For HfS2 (CdI2 type), the aim is a mean nearest-neighbour distance of 2.5348 Å, within 0.0010 Å, and the quantity to be varied is the share of Hf replaced by Zr. The calculations were carried out at the r2SCAN+D3(BJ) level in VASP. Calculations are, however, available only at 0, 33.3, 66.7 and 100 %, so the answer must be drawn from these settings alone.

A first calculation at 66.7 % produces 2.5413 Å. This is too high, and a single run does not show in which direction to proceed, so a second run is made at 33.3 %. It gives 2.5377 Å. A linear estimate from the last two points places the target near 6 %, so the next run is at 0 %, the closest setting available. It gives 2.5341 Å. This falls within the tolerance, and the search concludes after three runs.